Which thickness of a film with (11-20) faces gives Al2SbAs (R3m) a mean nearest-neighbour distance of 2.4846 Å, within 0.0006 Å? Runs with SevenNet-0 in SevenNet 0.13.0 settle this. We may carry out runs at 4.2, 6.3, 8.4 and 10.5 Å and at no intermediate or additional settings.

At 10.5 Å the result is 2.4972 Å. The first run, at the outermost setting, gave a value that is too high. With that, the search can only move in one direction. Next comes 6.3 Å, with a result of 2.4915 Å.

Not far enough yet. Going on to 4.2 Å gives 2.4844 Å. That is close enough to the target, so we stop here.